For Ge2SnO6 (C2/c), we look for the biaxial strain in the (001) plane that brings the volume per atom to 13.451 Å³, within 0.020 Å³. Each run uses PET-MAD-S 1.6 in UPET 0.3.1. We can only run calculations at -0.5, 0, +0.5 and +1 %, so those are the settings we have to work with.

At 0 %, our first calculation gives 13.223 Å³. Right now we are too low. Here the physics helps: stretching a crystal usually gives it more volume. That points us to +1 %, which gives 13.438 Å³. We are within the tolerance now, so we can stop. In total it takes two runs.